# Finding the pressure that gives CdPbAsCl (P3m1) its target lattice parameter c

The question for CdPbAsCl (P3m1) is at which pressure its lattice parameter c reaches 19.22 Å, within 0.04 Å. We are answering it with rev-vdW-DF2 calculations in VASP. For now, the set of settings we can run is limited to 0, 1.5, 3 and 4.5 GPa.

We started at 0 GPa and got 19.91 Å. Our current value is too high, and pressure usually shortens the lattice parameters. That tells us which side to search, so the next setting was 3 GPa, giving 19.21 Å.

This meets the target of 19.22 Å within the tolerance, and the search is finished. For exactly 19.22 Å, interpolation between the runs gives a setting of about 2.96 GPa.